Choosing the pressure that gives Sr2PtTeO6 (I4/m) a wanted lattice parameter c

Here the task is to find which pressure gives Sr2PtTeO6 (I4/m) a lattice parameter c of 8.369 Å, within 0.004 Å, and PBE calculations in VASP do the work. Now, runs can be done at 0, 2, 4 and 6 GPa, but not at any other setting.

First we try 6 GPa. That gives 8.293 Å.

The value so far is too low, and since pressure usually shortens the lattice parameters, the next setting to try is 4 GPa, which gives 8.317 Å.

The linear estimate from the last two runs is about −0.3 GPa. We take 0 GPa, as close as we can get, which gives 8.371 Å.

That does it: at 0 GPa we get 8.371 Å, which meets the target of 8.369 Å, after three runs.